Searching over the pressure for a wanted Fermi velocity of TaNbSiC (R3m)

At which pressure does the Fermi velocity of TaNbSiC (R3m) reach 5.153 ×10⁵ m/s, within 0.007 ×10⁵ m/s? We answer this with calculations using PBEsol in GPAW 26.7.0. Settings in between cannot be run. The allowed settings are 0, 2.5, 5 and 10 GPa.

The first run is at 0 GPa. It gives 5.092 ×10⁵ m/s. The first run sits at one end of the available settings. Its value is too low. Settings on one side remain to be tried. Next comes 5 GPa, with a result of 5.138 ×10⁵ m/s. The last change helped, but not enough. We go on to 10 GPa, which gives 5.174 ×10⁵ m/s. The search ends without a match. The results for 5 GPa and 10 GPa lie on either side of 5.153 ×10⁵ m/s. Both miss the tolerance. We report 5 GPa, with 5.138 ×10⁵ m/s, as the closest. Between the two results, a straight line reaches 5.153 ×10⁵ m/s at about 7.1 GPa.